Adjusting the pressure to reach a set density in CaNiO2 (P4/mmm)

To establish the pressure that gives CaNiO2 (P4/mmm) a density of 5.10 g/cm³ (tolerance 0.02 g/cm³), a series of r2SCAN calculations was performed with VASP. Runs are available at 0, 4, 8 and 12 GPa and at no other settings.

An initial calculation at 0 GPa returned 4.78 g/cm³.

The value obtained so far was too low. Since pressure raises the density, the next run used 8 GPa, which gave 5.05 g/cm³.

The change was in the correct direction but insufficient, and we therefore proceeded to 12 GPa, which yielded 5.17 g/cm³.

No setting met the tolerance. The target of 5.10 g/cm³ lies between the results for 8 GPa and 12 GPa, which are neighbouring settings, but neither result is close enough. The nearer of the two is 8 GPa, with 5.05 g/cm³, and linear interpolation between them places the target at about 9.7 GPa.

For reference, the runs described above are summarised below in chronological order.

| pressure (GPa) | density (g/cm³) |
|---|---|
| 0 | 4.78 |
| 8 | 5.05 |
| 12 | 5.17 |